### Screening crystals that contain aluminium by minimum direct gap

Here we go through 10 crystals that contain aluminium, calculating the minimum direct gap of one at a time with PBE0@PBE in GPAW, until one reaches 6.042 eV within 0.200 eV. Structure relaxation had been done separately, with r2SCAN. For guidance, the table below gives the known mean atomic mass of each candidate.

| candidate | mean atomic mass (u) |
|---|---|
| AlSbAs2 (Pmn2_1) | 74.6 |
| Al2SnPbO6 (I-42m) | 47.6 |
| TaNbAl2O8 (P2) | 38.0 |
| TaAl2BiO8 (P2) | 47.7 |
| YAlO3 (cubic perovskite) | 32.8 |
| AlIn2As3 (P3m1) | 80.2 |
| Al3SbAs2 (P3m1) | 58.8 |
| KAlSiO4 (P31c) | 22.6 |
| LuAlO3 (Imma) | 50.0 |
| Y2AlBN4 (Cm) | 34.0 |

For crystals that contain aluminium, earlier results suggest that as the mean atomic mass rises, the minimum direct gap tends to fall. That helps in choosing which candidate to try.

First we calculate Al3SbAs2 and obtain 1.721 eV. Too low, so we pick a lower mean atomic mass. For YAlO3, with 32.8 u, we get 6.090 eV. The search ends here, since this crystal is the one sought.